**The pressure at which MgAlInO4 (R3m) reaches a set minimum direct gap**

The target is a minimum direct gap of 2.858 eV for MgAlInO4 (R3m), with a tolerance of 0.010 eV. The setting varied is the pressure. Each run uses PBEsol in VASP 6.6.1. Calculations are available only at 0, 2, 4 and 6 GPa.

A first calculation at 0 GPa yields 2.784 eV. A value that is too low came from the first run. That run used a setting at the end of the range. The remaining candidates all lie on one side. 2 GPa comes next. The result is 2.860 eV. The result matches the target of 2.858 eV within the tolerance. No further run is needed. By interpolation, the setting for exactly 2.858 eV is about 1.95 GPa.